Among 14 crystals that contain titanium, we look for one whose band gap equals 2.057 eV within 0.100 eV. ABINIT calculates the band gap at the AM05 level for one candidate at a time. We relax all structures with PBE before these calculations.

Below, the table shows the mean atomic mass already available for all candidates.

| candidate | structure | mean atomic mass (u) |
|---|---|---|
| ZrTiSi2O8 | P1 | 27 |
| Ti2SN2 | Cmc2_1 | 31 |
| BaTiO3 | cubic perovskite | 47 |
| Ti2N2O | Cmc2_1 | 28 |
| Ti2PBr | P-6m2 | 52 |
| Ca2ZrTiO6 | P4/mmm | 32 |
| TiSiO4 | C2 | 23 |
| TiO2 | I4_1/amd | 27 |
| SrTiO3 | cubic perovskite | 37 |
| PbTiO3 | cubic perovskite | 61 |
| HfTiPb2O6 | P4/mmm | 74 |
| ZrTiPb2O6 | P4/mmm | 65 |
| Ba2SrTi3O9 | Pm | 43 |
| TiO2 | P3_121 | 27 |

Within crystals that contain titanium, a higher mean atomic mass mostly means a smaller band gap, as earlier results show. This trend steers the selection.

1. The search begins with SrTiO3. Its band gap comes out at 1.779 eV.
2. To raise the value, we pick a crystal with a lower mean atomic mass, Ca2ZrTiO6 at 32 u. It gives 1.626 eV.
3. The result for Ca2ZrTiO6 moves away from the target, against the rule of thumb, so mean atomic mass is not the only factor. The search continues. To raise the value, we pick a crystal with a lower mean atomic mass, ZrTiSi2O8 at 27 u. It gives 4.116 eV.
4. A linear estimate places the target at about 31 u in mean atomic mass, so we run Ti2SN2, whose mean atomic mass of 31 u is nearest. The result is 1.290 eV.
5. From the last two results, a linear estimate gives a mean atomic mass of about 30 u. The closest candidate left is Ti2N2O (28 u), which gives 2.079 eV.

This crystal satisfies the target of 2.057 eV within the tolerance, and the search closes after five runs.